The volume per atom of TiNb2MoN4 (P3m1) should come to 10.367 Å³, within 0.010 Å³. The question is which biaxial strain in the (11-20) plane achieves this. Runs with r2SCAN in VASP 6.6.1 are used to find out. Settings are fixed in advance. They are -1, -0.5, 0, +0.5 and +1 %, and runs are possible at these only.

First run: at +1 %, the value is 10.504 Å³.

So far the result is too high. Since stretching a crystal usually gives it more volume, the search moves to +0.5 %. That run gives 10.434 Å³.

A linear estimate from the last two runs points to about +0.02 %. The closest setting that can be used is 0 %. The result there is 10.367 Å³.

The result meets the target of 10.367 Å³ within the tolerance. The search stops after three runs.